Dependence of the in-plane stress of Ga3AlAs4 (Pm) on the biaxial strain in the (001) plane

The aim here is to find the biaxial strain in the (001) plane that gives Ga3AlAs4 (Pm) an in-plane stress of −2.4 GPa within 0.3 GPa. All calculations were done with GFN1-xTB in tblite. Only -2, -1, +1 and +2 % can be used as settings.

I started at −2 %, which gives −2.9 GPa. I found the value to be too low. As more stretching needs more tensile stress, the next setting to try was +1 %, and it gave 1.1 GPa.

Since the results at −2 % and +1 % bracket the target, the next run was at −1 %, between the two. It yields −1.4 GPa. Since the target of −2.4 GPa lies between the results of the adjacent settings −2 % and −1 %, and neither is within the tolerance, the search stops here without a match. I take −2 % as the closest setting (−2.9 GPa). A linear estimate puts the target at about −1.7 %.